The question addressed here is which share of P replaced by N gives TaNbP2 (C2) a lattice parameter c of 7.495 Å, with a tolerance of 0.050 Å. The answer is obtained from PET-OMat-S calculations in UPET. Calculations are available only at the following settings: 0, 33.3, 66.7, 83.3 and 100 %.

The search begins at 83.3 %, where the result is 6.755 Å. As the value is too low and its dependence on the setting is not yet known, the next run is made at 33.3 %, with the result 7.168 Å. Since the previous step moved toward the target without reaching it, the setting is advanced to 0 %, where the result is 7.485 Å. The run at 0 % gives 7.485 Å, which satisfies the target of 7.495 Å. The search is complete after three runs.